This entry records a search over biaxial strain in the (0001) plane for GaCuS2 (P3m1). The target is a strain normal to the plane of -1.2 %, within 0.1 %, and each run is a PBEsol calculation in GPAW. The available runs cover -2, -1, +1 and +2 % and nothing in between.

My first calculation is at +1 %. It gives -0.6 %. At this point the value was too high, and it is known that a crystal that is stretched in a plane usually gets thinner across it. Following that, I tried +2 %, which gave -1.2 %. This result meets the target within the tolerance, and two runs were enough.